Let's find, for MnSnO3 (R-3), the pressure at which the lattice parameter a is 5.3252 Å, allowing 0.0050 Å either way. The calculations are done with rigid-ion Morse in LAMMPS. Our options for the calculation are 0, 2.5, 5 and 7.5 GPa. Any answer has to be one of these.

Our first run is at 2.5 GPa, and it returns 5.3394 Å.

Here is the reasoning. The value is too high, and pressure usually shortens the lattice parameters. Following that, we pick 7.5 GPa and get 5.2950 Å.

Put a straight line through the last two results and it crosses the target around 4.1 GPa. The closest setting on offer is 5 GPa, which gives 5.3161 Å.

Here the target, 5.3252 Å, is bracketed by 2.5 GPa and 5 GPa, and there is nothing available in between. Neither result is close enough. 5 GPa comes nearest, at 5.3161 Å. Interpolating linearly, the target would sit at roughly 4.0 GPa.